At which biaxial strain in the (0001) plane does Ge (P6_3/mmc) have an in-plane stress of 3.42 GPa? A deviation of up to 0.40 GPa is accepted. The search uses PBE calculations run in VASP. The set of accessible settings is limited to -2.4, -1.2, +1.2 and +2.4 %.

The search starts at +1.2 %. The result is 1.69 GPa. The last result was too low. It follows from physics that more stretching needs more tensile stress. The search accordingly proceeds to +2.4 %. The run gives 3.25 GPa. This matches the target of 3.42 GPa closely enough. The search ends.